In search of the right biaxial strain in the (100) plane: the band gap of ZrHfCl8 (P-1)

At which biaxial strain in the (100) plane does the band gap of ZrHfCl8 (P-1) come to 3.442 eV, within 0.008 eV? I tried to answer this with optB88-vdW calculations in SIESTA 5.4.2. Before these calculations, I had relaxed the crystal structures with PBE+D3(BJ). Only the following settings could be computed: -3.6, -2.4, -1.2 and 0 %.

I began with 0 %, which gives 3.493 eV. At the edge of the available range, the first setting gives a value above the target. The search is thus restricted to one side. Setting −1.2 % is tried next and yields 3.443 eV. Since this is within the tolerance, there was no need for another run.